# Finding a crystal among crystals that contain indium that has the wanted minimum direct gap

We looked for a crystal with a minimum direct gap of 2.597 eV, give or take 0.100 eV, among 13 crystals that contain indium. Candidates were calculated one by one with LDA (VWN) in FLEUR. Before these calculations, all structures had been relaxed with PBE.

We already have the mean atomic mass for all candidates, as shown here:

```
candidate    structure  mean atomic mass (u)
InCuO2            R-3m                 52.59
Y3Sc2InN6         P3m1                 46.29
InF3         ReO3 type                 42.95
InF3              R-3c                 42.95
ScInO3             R3c                 41.55
In2O3             R-3c                 55.53
Sr2InSbN4         C2/m                 58.48
In2O3             Ia-3                 55.53
AlInP2           P-4m2                 50.94
MgZnIn4O8        F-43m                 48.35
CaLiInF6         P-31c                 30.65
YAlInN3           P3m1                 45.45
InP        zinc blende                 72.90
```

For crystals that contain indium, earlier results point to a rule: a higher mean atomic mass usually means a smaller minimum direct gap. That guides the choice of candidates. We start with Y3Sc2InN6, which gives 0.958 eV. Too low. We move to a lower mean atomic mass and try CaLiInF6 (30.65 u), which gives 5.269 eV. A straight line through the last two results puts the target at a mean atomic mass of about 40.34 u. Of the crystals left, ScInO3 comes nearest (41.55 u) and gives 2.588 eV. So this is the crystal we were looking for.